At what share of Te replaced by Se does the density of CdTe (zinc blende) come to 5.50 g/cm³, within a tolerance of 0.01 g/cm³? Calculations with PBE in VASP are used to find out. Calculations for this entry are available only at 0, 25, 50, 75 and 100 %.

At 50 %, the starting point, the calculation yields 5.44 g/cm³.

The result is below what is sought. To learn which way the setting should change, a second calculation is done at 75 %, which gives 5.39 g/cm³.

A straight line through the last two runs reaches the target at about 20 %. The nearest available setting is 25 %, which gives 5.47 g/cm³.

A linear estimate from the last two results puts the target near 6 %, so the next run is at 0 %, the closest setting available, and gives 5.50 g/cm³.

This result lies within the tolerance, and the search ends.